## Adjusting the biaxial strain in the (100) plane to reach a set mean nearest-neighbour distance in NiPtSiGe (Pm)

At which biaxial strain in the (100) plane does the mean nearest-neighbour distance of NiPtSiGe (Pm) come to 2.391 Å, within 0.001 Å? This was determined from PET-OMat-S calculations performed in UPET 0.3.1. Runs are available at -2, -1, 0, +1 and +2 % and at no other settings.

We began at 0 %, which yielded 2.377 Å. It is known that stretching a crystal usually moves its atoms apart. With the current value too low, the search moved to +2 %, where the result was 2.391 Å. The result is within the tolerance, and no further runs were needed. In total the search took two runs.